At which thickness of a film with (11-20) faces does the density of states near the Fermi level of CoPt (WC type) come to 1.336 states/eV per atom? The tolerance is 0.008 states/eV per atom. To answer this, I ran PBEsol calculations in the unnamed code. Runs are possible only at the following settings: 5.4, 6.7, 8 and 9.4 Å.

The first calculation is at 5.4 Å. The result is 1.450 states/eV per atom. A value above the target at the end of the range leaves only one direction open. The run with 8 Å comes next and gives 1.337 states/eV per atom. The target is met at 8 Å. The value there is 1.337 states/eV per atom. The whole search used two runs.